For Co2Si (Pnma), the thickness of a film with (001) faces is sought at which the net spin moment per atom amounts to 0.256 μB, with a tolerance of 0.010 μB. Calculations with PBEsol in VASP 6.6.1 serve to find it. The settings open to calculation are restricted to 3.5, 7, 10.5 and 13.9 Å.

The starting point is 10.5 Å, for which 0.294 μB is found. This value is too high. Since a single run does not show in which direction to proceed, a second run is made at 3.5 Å. It gives 0.637 μB. The direction of the last step must be reversed, and the run at 13.9 Å, on the other side, gives 0.262 μB. This is within the tolerance, and the search ends.